This entry finds the biaxial strain in the (001) plane at which the mean nearest-neighbour distance of ZnCr2O4 (spinel) reaches 1.9853 Å, within 0.0005 Å. Calculations with r2SCAN in the unnamed code supply each value. Runs are possible at -2.4, -1.2, 0, +1.2 and +2.4 % only.

The first run, at +1.2 %, gives 1.9841 Å. So far the result is too low, and stretching a crystal usually moves its atoms apart. The next run therefore uses +2.4 % and yields 1.9868 Å. No available setting meets the target of 1.9853 Å. It lies between the results for the neighbouring settings +1.2 % and +2.4 %, neither of which comes close enough. The nearer one, +1.2 %, gives 1.9841 Å, and linear interpolation places the target near +1.7 %.